The aim is to find, among 12 point defects in crystals that contain tin, one whose change in volume per atom equals 0.6 % within 0.1 %. Candidates are calculated one at a time with GFN1-xTB, using tblite 0.8.0.

The following table lists the distance to the site's neighbours of the candidates, taken from earlier calculations.

| candidate | crystal structure | defect | mean distance to neighbours (Å) |
|---|---|---|---|
| Si9Sn5 | R3m | B-doped, cell of 42 atoms | 2.204 |
| Si5Sn | Imm2 | C-doped, cell of 30 atoms | 2.056 |
| Si4Ge7Sn | P3m1 | P-doped, cell of 36 atoms | 2.501 |
| SiGe3Sn2 | P3m1 | P-doped, cell of 24 atoms | 2.527 |
| SiGe2Sn3 | Imm2 | 10% As | 2.621 |
| Ge3Sn | R3m | Sb-doped, +0.5% biaxial strain in the (0001) plane, cell of 28 atoms | 2.677 |
| Si4Ge5Sn3 | P3m1 | 16.7% Al | 2.553 |
| Ge9Sn | R3m | Si-doped, cell of 30 atoms | 2.495 |
| Si7Sn | R3m | Bi-doped, cell of 32 atoms | 2.658 |
| Si3Ge3Sn2 | Cm | 25% Ga | 2.489 |
| Si2GeSn2 | Imm2 | 25% In | 2.754 |
| Ge7Sn3 | Cm | 16.7% Sb | 2.721 |

For point defects in crystals that contain tin, earlier results indicate that the change in volume per atom is mostly larger where the distance to the site's neighbours is larger. This trend guides the search.

The first candidate is Si4Ge5Sn3 with 16.7% Al, with a calculated change in volume per atom of -0.5 %. The value is too low. We therefore turn to Bi-doped Si7Sn, whose distance to the site's neighbours is larger at 2.658 Å, and obtain 0.4 %. Linear estimation from the last two results points to a distance to the site's neighbours of about 2.681 Å. We take Sb-doped Ge3Sn, whose distance to the site's neighbours of 2.677 Å is the closest available, and obtain 0.6 %. This matches the target of 0.6 %, so the search ends with this crystal.